## Solution: choosing the share of S replaced by Te that gives WSeS (Pm) its wanted lattice parameter c

Sought is the share of S replaced by Te that brings the lattice parameter c of WSeS (Pm) to 13.6206 Å, to within 0.0400 Å, as calculated with rev-vdW-DF2 in VASP. The setting must be one of 0, 25, 50, 75 and 100 %, as no other runs are possible.

Starting at 50 %, the result is 13.2490 Å. One run cannot tell which way raises the value, so the next is at 25 %. It gives 13.1476 Å. Turning around after the wrong step, the run at 75 % gives 13.6111 Å. The search therefore ends here, after three runs, with a result close enough to 13.6206 Å.